## Crystals of space group I4/mcm that contain silicon screened for a given density of states near the Fermi level

Sought is a crystal among 8 crystals of space group I4/mcm that contain silicon whose density of states near the Fermi level is 0.62 states/eV per atom (within 0.01 states/eV per atom). Candidates are calculated one after the other with r2SCAN, using the unnamed plane-wave code. For reference, volume per atom is listed below for all candidates, taken from calculations made earlier.

```
candidate	volume per atom (Å³)
Zr2Si	19.4
Ta2Si	16.0
MnSi2	12.3
Th2Si	27.3
NiSi2	12.2
LiSi2	14.0
AgSi2	17.1
CuSi2	13.6
```

Previous calculations on crystals of space group I4/mcm that contain silicon mostly show a higher density of states near the Fermi level for those with a larger volume per atom. The search was guided accordingly.

The search is started with MnSi2. Its density of states near the Fermi level is found to be 0.50 states/eV per atom.

Too low a value is found, so the search moves to a larger volume per atom. For AgSi2, with 17.1 Å³, 0.41 states/eV per atom is obtained.

For AgSi2, the value moved away from the target, contrary to the rule of thumb. The volume per atom is therefore not the only factor, and the search goes on. Since the value is too low, a larger volume per atom is looked for. Th2Si (27.3 Å³) is chosen and gives 0.62 states/eV per atom.

Since the result lies within the tolerance of the target, the search among the crystals is ended here, after three runs.